Among 12 crystals of the CsCl type, a crystal with a bulk modulus of 174 GPa, within 5 GPa, was sought by calculating the bulk modulus of one candidate after another with r2SCAN in VASP 6.6.1.

For each candidate, the mean nearest-neighbour distance had already been calculated. These values are as follows.

```
candidate,mean nearest-neighbour distance (Å)
PtSi,2.65
TiCu,2.66
AlCo,2.44
PdSi,2.63
GaCo,2.46
NbV,2.74
NiSi,2.43
LuIr,2.89
LuAg,3.06
TlI,3.68
ThP,3.08
InRh,2.78
```

Among crystals of the CsCl type, a larger mean nearest-neighbour distance has in earlier results mostly gone with a lower bulk modulus, which served as a guide in choosing the next candidate.

The first candidate is LuIr, whose bulk modulus comes out as 164 GPa. This is too low, so a crystal with a smaller mean nearest-neighbour distance is taken next: InRh, with a mean nearest-neighbour distance of 2.78 Å. It gives 172 GPa. Its result meets the target of 174 GPa within the tolerance, which identifies it as the crystal sought.